Using SevenNet-l3i5+D3(BJ) in SevenNet, the Young's modulus is calculated for one candidate after another, in order to find which of 13 crystals of space group C2/m reaches 19 GPa within 4 GPa.

The formation energy of each candidate is known from earlier calculations and is listed below.

```
candidate,formation energy (eV/atom)
Hg3Bi2S2Cl8,-0.846
MgZnH4O4,-1.476
Sb2TeSe4,-0.105
MgTiO3,-2.973
HfZnO3,-2.678
Hf2SnS6,-1.305
MgGeO3,-2.120
LaTaPb2O6,-2.367
LaMg2TaO6,-2.892
In4GeO8,-1.557
Sb4Te3Se3,-0.207
Cd3Bi2S2Cl8,-0.986
Zn3Bi2S2Cl8,-0.982
```

Among crystals of space group C2/m, the Young's modulus has in earlier results mostly fallen as the formation energy rises, and the search is guided accordingly.

Starting with LaTaPb2O6, the calculated Young's modulus is 97 GPa. Since the value is too high, a candidate with a higher formation energy is chosen, namely Hg3Bi2S2Cl8 (-0.846 eV/atom). The calculation gives 26 GPa. As the value exceeds the target, the next candidate should have a higher formation energy. This is Sb4Te3Se3, at -0.207 eV/atom, which gives 42 GPa. The value for Sb4Te3Se3 departs from the target, contrary to expectation from the formation energy. Other factors evidently play a part. The search proceeds. To lower the result, the search moves to a higher formation energy: Sb2TeSe4, with -0.105 eV/atom, gives 21 GPa. This lies within the tolerance, and the crystal is accordingly the one sought.